### Finding the pressure that gives ZrC (rock salt) a desired elastic constant C12

Calculations with PBEsol in VASP are used to determine the pressure at which ZrC (rock salt) reaches an elastic constant C12 of 105 GPa, allowing a deviation of 1 GPa. Calculations are available only at 0, 1.5, 3 and 6 GPa, so the answer can be given only in terms of these settings.

The search begins at 1.5 GPa, where the calculation yields 108 GPa. With the value too high and only one point available, it is unclear which way the setting should move, so a further run is made at 0 GPa, where the result is 105 GPa. The result is thus within the tolerance, which concludes the search after two runs.